At which strain along [100] under uniaxial stress does the density of ScAlIn2N4 (Cm) come to 5.336 g/cm³, within 0.004 g/cm³? Calculations with AM05, run in VASP, are used to find out. Results can only be obtained for -2, -1, 0, +1 and +2 %.

At −2 %, the first calculation gives 5.417 g/cm³. At this stage the result is too high. It is known that stretching a crystal usually lowers its density, so the search moved to 0 %, which gave 5.375 g/cm³. A straight line through the last two runs reaches the target at about +1.9 %. The nearest available setting is +2 %, which gives 5.335 g/cm³. This lies within the tolerance, so the search ends here.